On the thickness of a film with (100) faces at which VO2 (P4_2/mnm) attains a set mean nearest-neighbour distance

The thickness of a film with (100) faces is to be found at which VO2 (P4_2/mnm) has a mean nearest-neighbour distance of 1.7892 Å, within 0.0030 Å. Calculations are done with PBEsol in VASP 6.6.1. Calculations are possible at 4.5, 6.8, 9.1 and 11.3 Å and at no other setting.

The first run is made at 9.1 Å. Result: 1.8295 Å. The result exceeds the target. To learn the direction, a second run is made at 11.3 Å. It gives 1.8436 Å.

Wrong direction. The next run is made at 6.8 Å, on the opposite side, and gives 1.8260 Å. Progress was made in the right direction, but more is needed. A run at 4.5 Å gives 1.7901 Å. With this, the target of 1.7892 Å is matched within the tolerance. The search ends here.